Using VASP with rev-vdW-DF2, we search for the pressure that brings the lattice parameter c of Pb3As4P2Cl4 (P3m1) to 9.406 Å within 0.040 Å. The accessible settings are restricted to 0, 2, 4 and 6 GPa.

At 0 GPa, the initial calculation yields 9.771 Å.

The value obtained so far is too high. It is known that pressure usually shortens the lattice parameters, so the search moves to 2 GPa and obtains 9.387 Å. The search is complete after two runs, since this value matches the target within the tolerance.